## The mean nearest-neighbour distance of SnO2 (I4_1/amd) as a function of share of Sn replaced by Ti

This exercise finds the share of Sn replaced by Ti giving SnO2 (I4_1/amd) a mean nearest-neighbour distance of 2.089 Å, within 0.007 Å. All runs are PBE calculations in the unnamed plane-wave code. The choice of settings is limited to 0, 25, 50, 75 and 100 %.

The first run, at 25 %, gives 2.020 Å. This is too low, and one run does not show which way to go. A second run at 50 % gives 2.002 Å. Since the last change led away from the target, we try 0 % instead and obtain 2.085 Å. The result lies within the tolerance, and the target of 2.089 Å is met after three runs.